At what thickness of a film with (001) faces does the net spin moment per atom of Fe (bcc) reach 2.34 μB, to within 0.02 μB? We answer this with PBE calculations in FLEUR. Calculations are available only at 5.7, 9.9, 14.2 and 18.5 Å, so the answer has to be one of these settings.

The first run, at 5.7 Å, gives 2.72 μB. Starting from the end of the range gave a value that was too high. That leaves settings on one side only. With 9.9 Å the result is 2.50 μB. The step helped but was too small, so we continue to 14.2 Å and find 2.41 μB. We are closer but not there yet. Going further, to 18.5 Å, yields 2.35 μB. This lies within the tolerance, so 2.34 μB counts as reached after four runs in total.

The runs described above are listed below in the order in which they were carried out.

<table>
<tr><th>thickness (Å)</th><th>net moment per atom (μB)</th></tr>
<tr><td>5.7</td><td>2.72</td></tr>
<tr><td>9.9</td><td>2.50</td></tr>
<tr><td>14.2</td><td>2.41</td></tr>
<tr><td>18.5</td><td>2.35</td></tr>
</table>